Finding the biaxial strain in the (001) plane that gives HfTiO4 (I-4m2) a target mean nearest-neighbour distance

I searched for the biaxial strain in the (001) plane at which the mean nearest-neighbour distance of HfTiO4 (I-4m2) comes to 2.0025 Å, with a tolerance of 0.0005 Å, running PBE in VASP. I can only run the calculations at -0.75, 0, +0.75 and +1.5 %, so the answer has to come from one of those settings.

First I tried 0 %. That gives 1.9974 Å. The current value is too low. I went to +0.75 % because stretching a crystal usually moves its atoms apart, and that run returned 1.9997 Å. A straight line through the last two runs reaches the target at about +1.66 %. The nearest setting I can use is +1.5 %, which gives 2.0024 Å. That is within the tolerance, so I stopped there.